## Finding the biaxial strain in the (001) plane that gives Ga2InN3 (I-4m2) a set in-plane stress

The question is which biaxial strain in the (001) plane brings the in-plane stress of Ga2InN3 (I-4m2) to 2.3 GPa, within 0.4 GPa. Each run uses PBEsol in VASP. Only the settings -2, -1, +1 and +2 % are available for runs.

The first run, at −1 %, gives −2.2 GPa. The current value is too low. As more stretching needs more tensile stress, the search steps to +2 % and obtains 3.9 GPa. On a straight line through the last two points, the target lies at about +1.2 %. A run at the nearest setting, +1 %, gives 2.0 GPa. The result lies within tolerance, and the search is complete after three runs.